For GaAlN2 (P3m1), the thickness of a film with (11-20) faces is sought at which the mean nearest-neighbour distance equals 1.8552 Å, with a tolerance of 0.0010 Å. The values are obtained from calculations with PET-MAD-S 1.6 in UPET 0.3.1. Only the settings 4.7, 6.2, 7.8 and 9.4 Å are accessible to calculation.

The search begins at 6.2 Å, where the result is 1.8362 Å.

The result lies below the target. Since one run alone does not show which way to go, a further calculation follows at 4.7 Å. It yields 1.8356 Å.

The previous step moved away from the target, so the search turns to 7.8 Å, on the opposite side. This yields 1.8547 Å.

The result is therefore close enough to the target of 1.8552 Å, and the search ends after three runs.